Finding the biaxial strain in the (100) plane that gives Ti2N2O (Cmc2_1) a chosen volume per atom

For Ti2N2O (Cmc2_1), we search for the biaxial strain in the (100) plane that brings the volume per atom to 16.02 Å³, accepting any result within 0.03 Å³. All runs use rSCAN in VASP. Runs are available at -3, -2, -1 and 0 % and at no other settings.

A first calculation at 0 % returns 16.43 Å³.

The value obtained so far is too high. Since stretching a crystal usually gives it more volume, the next run uses -2 %, which gives 16.03 Å³.

With 16.03 Å³ at -2 %, the target is met, and the search ends after two runs.